A search among crystals of space group Pm that contain sulfur for a chosen effective hole mass

The task is to identify, from 14 crystals of space group Pm that contain sulfur, a crystal whose effective hole mass equals 0.81 mₑ within 0.05 mₑ. I proceed candidate by candidate, calculating the effective hole mass with PBE+D3(BJ) in VASP.

The table below gives the minimum direct gap for each candidate, as obtained in earlier calculations.

```
candidate	minimum direct gap (eV)
Mo4Te2Se5S	1.006
Mo4Te3Se2S3	0.915
ZrHfSn2S8	1.165
W3MoTe2S6	1.262
Zr4SeS7	0.693
In4TeSe2S	0.358
Mo4Te3SeS4	0.995
HfSeS	0.389
Mo4TeSeS6	1.116
W3MoSe4S4	1.194
Ga4Se3S	0.954
In4Se3S	0.380
PtSnSeS3	0.878
Al4Se3S	1.217
```

My choice is guided by earlier results for crystals of space group Pm that contain sulfur, in which those with a larger minimum direct gap mostly also show a larger effective hole mass. The first candidate is In4TeSe2S, with an effective hole mass of 0.14 mₑ. Since the value falls short of the target, the next candidate should have a larger minimum direct gap. I chose PtSnSeS3 (0.878 eV) and obtained 0.40 mₑ. This is too low, so I turned to a crystal with a larger minimum direct gap: W3MoSe4S4, whose minimum direct gap is 1.194 eV. It gives 0.79 mₑ. With 0.79 mₑ, W3MoSe4S4 lies within the tolerance of the target, and the search ends after three runs.